Which of 8 crystals that contain strontium has an effective electron mass of 0.424 mₑ, within 0.007 mₑ? The effective electron mass is calculated for one candidate at a time, with PBE in Elk. The structures come from an earlier relaxation with PBEsol.

Each candidate has a known band gap from earlier calculations. See the table.

| candidate | structure | band gap (eV) |
|---|---|---|
| Sr3PCl3 | Pm-3m | 1.57 |
| SrS | rock salt | 2.43 |
| SrTe | rock salt | 1.67 |
| SrF2 | fluorite | 7.09 |
| SrLi2PbH6 | P4/mmm | 0.32 |
| BaSrZrTiO6 | F-43m | 2.45 |
| SrIF | P6_3/mmc | 3.73 |
| Sr3SbCl3 | Pm-3m | 1.59 |

The rule for crystals that contain strontium is simple. A larger band gap mostly comes with a larger effective electron mass. So band gap guides the search. The first candidate is SrLi2PbH6. Its effective electron mass comes out as 0.295 mₑ. The value is too low. A larger band gap should help, so we try BaSrZrTiO6 (2.45 eV). It gives 0.607 mₑ. A linear estimate from the last two results gives a band gap of about 1.20 eV. The closest remaining candidate is Sr3PCl3 (1.57 eV). Its result is 0.428 mₑ. So this is the crystal we wanted. It meets 0.424 mₑ.